Thickness of a hydrogen-capped film with (0001) faces as a control on the band gap of C (P6_3/mmc)

The question here concerns C (P6_3/mmc): for what thickness of a hydrogen-capped film with (0001) faces is its band gap equal to 2.42 eV, within 0.01 eV? I address it with PBE+D3(BJ), as implemented in Quantum ESPRESSO 7.5. The atomic positions and cell shapes are those obtained by an earlier relaxation with PBEsol. The available data are limited to the settings 6.2, 8.3, 10.4 and 12.5 Å.

A first calculation at 12.5 Å yields 2.35 eV. I began at one end of the range of settings, and the result there was too low. All remaining candidates lie on the opposite side, so the second run uses 8.3 Å. It gives 2.49 eV.

The target thus lies between the results at 8.3 Å and 12.5 Å, so I tried 10.4 Å, which lies between them. It gives 2.43 eV. That is close enough to 2.42 eV, and the search is complete.